This search aimed to find, among 11 crystals that contain magnesium, one whose longitudinal speed of sound came within 0.1 km/s of 4.6 km/s. Each candidate was calculated in turn with PBEsol using VASP 6.6.1.

The search made use of the mean atomic mass, known for every candidate, as listed in the following table.

| candidate | structure | mean atomic mass (u) |
|---|---|---|
| MgSiAs2 | I-42d | 50.56 |
| MgPd | R-3m | 65.36 |
| Na2Mg2SbP | P4mm | 41.22 |
| Mg2AlCuTe4 | I-42m | 81.19 |
| CaMg2AsP | P3m1 | 38.92 |
| MgGeSe3 | R-3 | 66.77 |
| MgPb2SeS2 | P-3m1 | 96.97 |
| Mg4Te3Se | Pmm2 | 69.87 |
| Mg6TeSe5 | C2/m | 55.69 |
| MgSnO3 | cubic perovskite | 38.20 |
| MgCdHgSe3 | P3m1 | 95.70 |

In selecting candidates, I relied on the trend found earlier for crystals that contain magnesium: those with a higher mean atomic mass mostly showed a lower longitudinal speed of sound. The first candidate was Mg6TeSe5, whose longitudinal speed of sound came out as 5.2 km/s. The result was too high. A candidate with a higher mean atomic mass was therefore chosen, MgPd at 65.36 u, and it gave 4.6 km/s. This crystal met the target within the tolerance, which concluded the search after two runs.